Finding a crystal with a set substitution energy among iridium-doped crystals

The question was which of 12 iridium-doped crystals has a substitution energy of -0.22 eV, within 0.05 eV. We calculated the substitution energy for one candidate at a time with SevenNet-0 in SevenNet 0.13.0. The table below lists the distance to the site's neighbours of each candidate, taken from earlier calculations.

| candidate | crystal structure | defect | mean distance to neighbours (Å) |
|---|---|---|---|
| Co4NiSi10 | C2/m | Ir-doped, cell of 30 atoms | 2.48 |
| BaPtSi3 | I4mm | Ir-doped, cell of 25 atoms | 2.45 |
| PtSi | Pnma | Ir-doped, cell of 32 atoms | 2.67 |
| RuO2 | P4_2/mnm | Ir-doped, cell of 24 atoms | 2.00 |
| FeRh | CsCl type | Ir-doped, cell of 32 atoms | 2.61 |
| CoNiPt | P3m1 | Ir-doped, cell of 27 atoms | 2.64 |
| TiCo2 | cubic Laves | Ir-doped, cell of 24 atoms | 2.44 |
| Ti | hcp | Ir-doped, cell of 36 atoms | 2.86 |
| AlPt | P2_13 | Ir-doped, cell of 32 atoms | 2.59 |
| ZrCo2 | cubic Laves | Ir-doped, cell of 24 atoms | 2.53 |
| LaRu4P12 | Im-3 | Ir-doped, cell of 34 atoms | 2.39 |
| Si2N2O | Cmc2_1 | Ir-doped, cell of 60 atoms | 1.94 |

Earlier results for iridium-doped crystals showed that those with a larger distance to the site's neighbours mostly have a lower substitution energy. This guided the choice of candidates.

First calculated was Ir-doped AlPt, with a substitution energy of 0.09 eV. This was too high, so a crystal with a larger distance to the site's neighbours came next: Ir-doped CoNiPt, whose distance to the site's neighbours is 2.64 Å. It gave 0.01 eV. The value was above the target. We moved to a larger distance to the site's neighbours and took Ir-doped PtSi (2.67 Å), which gave -0.20 eV. This crystal met -0.22 eV, which ended the search after three runs.